Using UPET with PET-OMat-S, we search for the biaxial strain in the (001) plane that brings the strain normal to the plane of Zr2NiPtSi4 (Pm) to -1.0 % within 0.2 %. Runs can be carried out only at -2, -1, +1 and +2 %, with no intermediate settings.

The first run, at -2 %, gives 2.3 %. -1 % is chosen next because the value is too high and a crystal that is stretched in a plane usually gets thinner across it. This run gives 1.1 %. A straight line through the last two runs reaches the target at about +0.8 %. The nearest available setting, +1 %, gives -1.0 %. The search is complete after three runs, since this value matches the target within the tolerance.